We calculate the volume per atom of Ti2WMoC4 (C2/m) with r2SCAN in VASP 6.6.1 at several values of the biaxial strain in the (001) plane until it equals 10.54 Å³ within 0.02 Å³. The available settings are 0, +1, +2 and +3 %, and no others.

At +1 %: 10.37 Å³. The current value is too low. As stretching a crystal usually gives it more volume, +2 % is the setting to try next. It gives 10.53 Å³. The result is close enough to 10.54 Å³, so the search is complete after two runs.